# Biaxial strain in the (0001) plane needed for a chosen static permittivity in Y2O3 (R-3c)

The aim here is to find the biaxial strain in the (0001) plane at which Y2O3 (R-3c) has a static permittivity of 18.1, give or take 0.1. Each run uses PBE in VASP. For this, the options are -1.5, -0.75, 0, +0.75 and +1.5 %, with nothing outside that list.

Run one is at 0 % and comes out at 16.8. Since the result is below the target and one run cannot show the way, the next run is at +0.75 %. It comes out at 17.4.

Using a straight line through the two latest runs, the estimate is about +1.63 %. The nearest setting available is +1.5 %. Result: 18.1. This result is within tolerance, and the search is done.